Which strain along [0001] under uniaxial stress sets the minimum direct gap of SiO2 (P6_222) to a given value

Calculations with WC in GPAW were used to find the strain along [0001] under uniaxial stress at which the minimum direct gap of SiO2 (P6_222) is 5.96 eV, within 0.01 eV. Geometries come from an earlier relaxation with r2SCAN. There are no runs outside -1, 0, +1 and +2 %, so intermediate settings cannot be checked.

Starting at +2 % gives 5.85 eV.

Too low at the extreme setting means the remaining settings are all on one side. The next run uses +1 % and returns 5.91 eV.

The last two runs, joined by a straight line, reach the target at roughly +0.2 %. At 0 %, the nearest possible setting, the result is 5.96 eV.

That is close enough to 5.96 eV to be within the tolerance, so no further runs are needed.